The aim is to find the biaxial strain in the (0001) plane for which Ta3Nb2VN6 (P3) has a volume per atom of 11.26 Å³, with a tolerance of 0.03 Å³. Each run is a calculation with r2SCAN in the unnamed code. Keep in mind that runs exist for -1.2, 0, +1.2 and +2.4 % only.

At 0 %, the first run gives 11.06 Å³.

We know that stretching a crystal usually gives it more volume. With the value too low, the next run uses +1.2 % and gives 11.27 Å³.

Since this is within the tolerance, the search is complete.

For an exact value of 11.26 Å³, interpolation between the runs gives about +1.14 %.